The aim here is to find the pressure at which the mean nearest-neighbour distance of K5NaSe3 (P-62m) equals 3.009 Å to within 0.008 Å. The calculations use PBE as implemented in VASP 6.6.1. Calculations are available only at 0, 1.5, 3 and 6 GPa.

A first calculation at 0 GPa yields 3.098 Å. It is known that pressure usually brings the atoms closer together. Given a result that is too high, the search continued with 3 GPa, which gave 3.008 Å. This lies within the tolerance, and the search ends after two runs. An interpolation between the calculated points puts exactly 3.009 Å at about 2.97 GPa.